At what pressure does the density of CsOs2O6 (Fd-3m) reach 7.993 g/cm³, within 0.030 g/cm³? Calculations with PBEsol in the unnamed code are used to answer this. The available runs are limited to the settings 0, 3, 6, 9 and 12 GPa.

The search begins at 0 GPa, which gives 7.777 g/cm³. It is known that pressure raises the density. With the current value too low, the appropriate next setting is therefore 3 GPa, giving 7.933 g/cm³.

Since the last step helped but fell short, the setting is taken further, to 9 GPa, where the result is 8.226 g/cm³. The target falls between the results at 3 GPa and 9 GPa. The setting 6 GPa lies between them, and there the result is 8.083 g/cm³. The target of 7.993 g/cm³ lies between the results for 3 GPa and 6 GPa, which are neighbouring settings, but neither falls within the tolerance. The closer of the two is 3 GPa, at 7.933 g/cm³. A linear interpolation between them reaches the target at about 4.2 GPa.